Selection of a crystal with a given volume per atom from crystals that contain aluminium

For 13 crystals that contain aluminium, the volume per atom is computed one by one with r2SCAN using VASP, until a value of 32.417 Å³ within 0.700 Å³ is found. Known values of the mean atomic mass are given for all candidates in the following table.

```
candidate	structure	mean atomic mass (u)
NbAl	Cmmm	59.9
Al4In2Sb3As3	Cm	77.3
NaAlAgBS4	I-4	37.1
NbCrAlC	P-6m2	46.0
LiNb2AlO6	Pmm2	31.6
InAlSb2	C222	96.3
AlInBiAs	Pmm2	106.4
Al5Cu	Pmmn	33.1
AlGa2In2As4P	Cm	72.7
AlGaBi2	P-4m2	128.7
AlSb	Cmcm	74.4
Nb6AlGa	Pm-3	81.8
Sc2AlB5N8	Cm	17.7
```

For crystals that contain aluminium, a larger volume per atom has mostly been found together with a higher mean atomic mass in earlier results, and candidates are chosen on this basis. A first calculation is made for Al5Cu, giving 15.124 Å³. Since the result is too low, a higher mean atomic mass is required. The candidate AlInBiAs (106.4 u) gives 30.151 Å³. A straight line through the last two results puts the target at a mean atomic mass of about 117.5 u. Of the remaining candidates, AlGaBi2 comes nearest (128.7 u) and gives 32.157 Å³. This crystal is accordingly taken as the one that was looked for, and no further crystals are examined.